**Share of As replaced by Sb as a means to set the formation energy of GaIn5As6 (Cm)**

Using VASP with r2SCAN, we search for the share of As replaced by Sb that brings the formation energy of GaIn5As6 (Cm) to -0.3864 eV/atom within 0.0080 eV/atom. Calculations are available only at 0, 16.7, 50, 83.3 and 100 %.

At 100 %, the result is -0.2319 eV/atom. The first run, at an extreme setting, gave a value too high, so only settings on one side remain. 83.3 % is next and gives -0.2357 eV/atom. Moving further in the same direction, to 50 %, yields -0.2938 eV/atom. The last step did not go far enough. The next run, at 16.7 %, gives -0.3526 eV/atom. The direction is right, the step too small. At 0 %, further on, the result is -0.3904 eV/atom. This meets the target of -0.3864 eV/atom within tolerance, ending the search after five runs. Between the runs, interpolation gives about 1.8 % for exactly -0.3864 eV/atom.